# H4C9N2O (C2/m): adjusting pressure to reach a set effective hole mass

Goal: an effective hole mass of 1.815 mₑ (within 0.006 mₑ) for H4C9N2O (C2/m), reached by changing the pressure. Calculations were done with r2SCAN in the unnamed code. The crystal structures had been relaxed with HSE06+D3 before these calculations. Only the settings 0.5, 1, 1.5 and 2 GPa were available for the runs.

We started at 1.5 GPa, which gave 1.726 mₑ.

Because the value was too low and one run gave no direction, we made a second run at 2 GPa. It came out at 1.693 mₑ.

A straight line through the last two runs reached the target at about 0.15 GPa. The nearest available setting was 0.5 GPa, which gave 1.816 mₑ.

The value was within the tolerance, so we stopped after three runs.

Below, the runs described so far are listed in the order they were carried out.

```
pressure (GPa)  hole mass (mₑ)
1.5                      1.726
2                        1.693
0.5                      1.816
```